The task is to find the biaxial strain in the (100) plane at which the effective hole mass of Si2GeN4 (Pm) reaches 2.074 mₑ, within 0.009 mₑ, using GFN1-xTB calculations in tblite. Only the settings -1.5, -0.75, 0, +0.75 and +1.5 % were available for the runs.

A first run is made at 0 % and gives 1.974 mₑ. Since the value is below the target and a single run gives no direction, a second run follows at -1.5 %, giving 2.076 mₑ. That result lies close enough to 2.074 mₑ, so no further run is needed. For exactly 2.074 mₑ, interpolation between the runs gives about -1.471 %.